Which of 9 crystals of space group Cmcm has a mean nearest-neighbour distance of 2.65 Å, within 0.03 Å? The mean nearest-neighbour distance is calculated with r2SCAN in VASP, one candidate at a time.

Known in advance is the mean atomic mass of each candidate, as listed here:

```
candidate  mean atomic mass (u)
SrNiS2O                    45.3
SrBeO2                     32.2
Pd                        106.4
SrPdS2O                    54.8
CrNiO4                     29.1
MnCu2Sn                    75.2
MoP                        63.5
SrCuO2                     45.8
SrPtS2O                    72.6
```

In earlier results for crystals of space group Cmcm, crystals with a higher mean atomic mass mostly show a larger mean nearest-neighbour distance. That is the rule used here to select candidates.

First, SrNiS2O is calculated, giving 2.22 Å. Too low. A higher mean atomic mass is needed, so SrPtS2O (72.6 u) is next, giving 2.39 Å. Since the result is too low, we pick a crystal with a higher mean atomic mass, namely Pd (106.4 u), and get 2.66 Å. The result for Pd is 2.66 Å, which meets the target. That makes three runs in all.